Bi3As5Te6 (Pm): adjusting share of Bi replaced by Sb to reach a set lattice parameter b

At what share of Bi replaced by Sb does Bi3As5Te6 (Pm) have a lattice parameter b of 4.1516 Å, within 0.0040 Å? r2SCAN runs in VASP are used to find out. The available settings are 0, 33.3, 66.7 and 100 %, and nothing in between can be run.

At 0 %, the first result is 4.1835 Å. Already at an end of the range, the first run gave a value that is too high. That leaves settings on one side only. Next is 33.3 %, which gives 4.1609 Å. Going the same way, the search continues at 66.7 %. Result: 4.1410 Å. With 33.3 % and 66.7 % adjacent and the target of 4.1516 Å between their results, the search can go no further. Each misses the tolerance. The closer one is 33.3 %, giving 4.1609 Å. A line through both results meets the target at about 49 %.